At which pressure does the mean nearest-neighbour distance of MgSc2O4 (R3m) reach 2.0092 Å, within 0.0020 Å? SevenNet-l3i5 calculations in SevenNet answer this. Only 0, 2.5, 5 and 10 GPa are available as settings for the runs.

We begin with 10 GPa. The result is 1.9883 Å. We know that pressure usually brings the atoms closer together. With the current value too low, this points to 2.5 GPa, which yields 2.0220 Å. The last two runs, joined by a straight line, reach the target near 5.3 GPa. The run at 5 GPa, the nearest setting, returns 2.0101 Å. With this run the target 2.0092 Å is met within the tolerance. The search is complete after three runs.